Worked exercise: using PET-OMAD-S in UPET, determine the share of Ti replaced by Zr for which the Young's modulus of TiOs (CsCl type) equals 245.59 GPa to within 3.00 GPa. We are restricted to the settings 0, 33.3, 66.7 and 100 %, since runs are possible at these and at no others.

At 66.7 % the calculation gives 251.66 GPa. The value is above the target. One run alone does not show the direction to move in, so we try 33.3 % next and obtain 269.31 GPa. The last step went the wrong way, so the next run is on the other side, at 100 %. It gives 243.72 GPa. This meets the target of 245.59 GPa within the tolerance, and the search ends after three runs.

Below, the runs just described are set out in the order in which they were carried out.

```
share replaced (%)  Young's modulus (GPa)
66.7                               251.66
33.3                               269.31
100                                243.72
```